The question in this part is which of 14 films with (100) faces has an ionisation energy of 4.31 eV, within 0.10 eV, where the ionisation energy is calculated for one candidate at a time with PBEsol+D3(BJ) in SIESTA. All calculations were done on structures that had previously been relaxed with PBEsol.

The band gap of each candidate is already known from earlier calculations and is listed in the table below.

| candidate | crystal structure | film | band gap (eV) |
|---|---|---|---|
| MgGeO3(100) | Pnma | 5.1 Å | 2.089 |
| AgAuTe(100) | Cmcm | 8.8 Å | 0.637 |
| GaInP2(100) | Pmn2_1 | 6.0 Å | 0.606 |
| AlGa2Sb3(100) | Imm2 | 4.3 Å | 1.198 |
| KCuS2(100) | Cmcm | 5.4 Å | 0.756 |
| GaIn2P3(100) | I-4m2 | 10.1 Å | 0.888 |
| Ga2O3(100) | C2/m | 17.9 Å | 2.125 |
| Ga2InSb2P(100) | I-4m2 | 8.5 Å | 0.185 |
| Zn3Hg3Te2Se4(100) | – | 11 Å, Te at the surface | 0.668 |
| SnO2(100) | I4/m | 5.3 Å | 0.272 |
| Ga3As2P(100) | Pmn2_1 | 5.9 Å | 0.236 |
| Al2O3(100) | C2/m | 5.8 Å | 4.169 |
| Al3GaInAs5(100) | Imm2 | 4.1 Å | 1.556 |
| Al3SbAs2(100) | Imm2 | 4.1 Å | 1.764 |

Earlier results for films with (100) faces show that those with a larger band gap mostly also have a higher ionisation energy, and this trend was used to guide the choice of candidates.

The search begins with Al3GaInAs5(100), for which the calculation gives 5.18 eV. The result is too high, which points to a smaller band gap. The next candidate is therefore GaInP2(100), with a band gap of 0.606 eV, and it gives 5.31 eV. This does not fit the rule of thumb, since the result for GaInP2(100) is further from the target, which means that more than the band gap is involved, and the search continues. Because the last result is too high, Ga3As2P(100) was taken next, as its band gap of 0.236 eV is smaller, and the calculation gives 5.07 eV. Since the result is too high, I chose a crystal with a smaller band gap next, namely Ga2InSb2P(100) (0.185 eV), and it gives 4.35 eV. That is within the tolerance, which identifies this crystal as the one being searched for.